## Tuning the density of CdS (wurtzite) by biaxial strain in the (10-10) plane

Goal: find the biaxial strain in the (10-10) plane at which the density of CdS (wurtzite) reaches 4.922 g/cm³, within 0.008 g/cm³. Calculated with PBEsol in VASP 6.6.1. We can compute at -2, -1, 0, +1 and +2 % and at no other settings.

At 0 % the value is 4.833 g/cm³.

So far the value is too low. We know that stretching a crystal usually lowers its density. That points to −1 %, which gives 4.876 g/cm³.

By a straight line through the last two points, the target lies at about −2.1 %. The run at −2 %, the closest setting available, gives 4.920 g/cm³.

Close enough to 4.922 g/cm³. Search done after three runs.